AlGa2As3 (Cm), lattice parameter b. Want 4.033 Å, within 0.003 Å. Will scan share of As replaced by S. PBEsol calculations in GPAW. The available settings are 0, 4.17, 8.33 and 16.67 %. Nothing in between can be run.

First calculation at 8.33 % gives 4.041 Å. Too high. One run does not show which way to go. Second run at 4.17 %: 4.034 Å. This meets the target of 4.033 Å. Done after two runs.